Search over share of Pt replaced by Rh for a target transverse speed of sound of Pt (fcc)

The question here is at which share of Pt replaced by Rh the transverse speed of sound of Pt (fcc) comes within 0.100 km/s of 2.152 km/s. I answered it with PET-OMAD-S calculations in UPET. The answer has to come from runs at 0, 25, 50, 75 and 100 %, as I cannot run at any other setting.

A first calculation at 0 % gives 1.355 km/s. The first run was at an extreme setting and gave a value that was too low. Only settings on one side of it remain, so I continued with 50 %, which gives 2.700 km/s. A straight line through the last two runs reaches the target at about 30 %. The nearest setting available is 25 %, which gives 2.086 km/s. This is within the tolerance, so I ended the search here.